### Which of the crystals of three elements has the wanted effective electron mass

Among 11 crystals of three elements, we look for one with an effective electron mass within 0.04 mₑ of 0.86 mₑ. Calculations with PBEsol in the unnamed plane-wave code are run for one candidate at a time.

The band gap of the candidates, from earlier calculations, is as follows.

| candidate | band gap (eV) |
|---|---|
| MgCdO2 (P-4m2) | 1.00 |
| NaSbTe2 (P3m1) | 0.44 |
| Ru3OsP8 (C2/m) | 0.55 |
| AlGa3P4 (P-43m) | 1.48 |
| NaNbO3 (R3c) | 2.73 |
| LuVO4 (I4_1/amd) | 2.91 |
| ZrHf3O8 (P2/m) | 3.77 |
| Sr3VO4 (Pm-3m) | 1.03 |
| CdPbSe2 (P3m1) | 0.84 |
| Li3PO4 (Pnma) | 5.85 |
| In5BP6 (Cm) | 0.57 |

In crystals of three elements, as earlier results show, the effective electron mass is mostly larger where the band gap is larger. This points to which candidate to take. We begin with LuVO4. Its effective electron mass comes out as 1.09 mₑ. Too high. A smaller band gap should help, so the next candidate is AlGa3P4, with a band gap of 1.48 eV. It gives 0.31 mₑ. From a straight line through the two latest results, we expect the target near a band gap of 2.49 eV. The nearest remaining candidate is NaNbO3, with 2.73 eV, which gives 0.85 mₑ. The search is therefore complete after three runs, and this crystal is the answer.